The question considered here is which strain along [001] under uniaxial stress brings the maximum zone-centre phonon frequency without LO shift of WSi2 (I4/mmm) to 483 cm⁻¹, to within 4 cm⁻¹. It is answered by calculations in Quantum ESPRESSO with PBE. Runs were possible at -3.6, -2.4, -1.2 and 0 % only, and the discussion below is confined to these settings.

A first run is made at 0 %, yielding 436 cm⁻¹. An extreme setting was chosen for the first run, and the result falls short of the target. Consequently the search is confined to one side of the range. The next run, at -1.2 %, returns 453 cm⁻¹.

From the last two runs, a linear estimate gives about -3.3 %. Of the available settings, -3.6 % lies closest, and it yields 492 cm⁻¹. With the target bracketed by the runs at -3.6 % and -1.2 %, the next setting, -2.4 %, is taken from between them. It yields 472 cm⁻¹. A linear interpolation between the results for -3.6 % and -2.4 % suggests that the target of 483 cm⁻¹ would be reached at approximately -3.1 %. These two settings are neighbours, however, and neither yields a result within the tolerance, so the search ends without a match. The closer of them is -3.6 %, with 492 cm⁻¹.